The aim here is to find the strain along [0001] under uniaxial stress at which the minimum direct gap of AlN (P6_3/mmc) reaches 3.397 eV, within 0.020 eV. Calculations with PBE in Quantum ESPRESSO provide the answer. Because runs can only be performed at -2.4, -1.2, 0, +1.2 and +2.4 %, the question comes down to choosing among these settings.

The first run, at +1.2 %, gives 3.148 eV. This result is below the target, and one run alone cannot show which way the setting should move, so the next run is made at −1.2 %, giving 3.323 eV. Fitting a straight line to the last two points puts the target near −2.2 %. At −2.4 %, the nearest setting available, the result is 3.409 eV. This result is close enough to the target of 3.397 eV, and the search stops.